**Searching crystals of space group P31m for a wanted mean nearest-neighbour distance**

The task: among 10 crystals of space group P31m, find one with a mean nearest-neighbour distance of 2.024 Å, within 0.020 Å. Each candidate takes a PBEsol calculation in VASP, run one after another.

Each candidate's mean atomic mass is already available:

```
candidate      mean atomic mass (u)
In6P5N                        71.48
LuY3Al2O9                     42.64
AlGa3In2As6                   76.28
Ga6As5N                       67.25
Si6GeSn5                      69.56
Al6As5N                       45.88
Mg3ZnCd2Se3S3                 58.02
TiMoC                         51.94
Hg3SeS2                      124.14
In6As5N                       89.79
```

For crystals of space group P31m, earlier results suggest that the mean nearest-neighbour distance is mostly larger when the mean atomic mass is higher. We let this guide the search.

Candidate one is In6As5N, and its mean nearest-neighbour distance is 2.433 Å. The result is above the target, so we move to a lower mean atomic mass. The crystal LuY3Al2O9, at 42.64 u, gives 2.011 Å. This crystal meets the target within the tolerance, and the search ends after two runs.